We look for the strain along [0001] under uniaxial stress at which Ga2O3 (R-3c) has a band gap of 4.46 eV. A difference of 0.01 eV is allowed. The runs use HSE06@PBE in GPAW. The structures used here come from an earlier relaxation with r2SCAN. The choice is limited to -2, -1, 0, +1 and +2 %. A run at a setting in between is not possible.

At 0 %, the first run gives 4.42 eV. We are below the target. To find the direction, we also run at −1 %. This gives 4.46 eV. This meets the target. The search is over after two runs.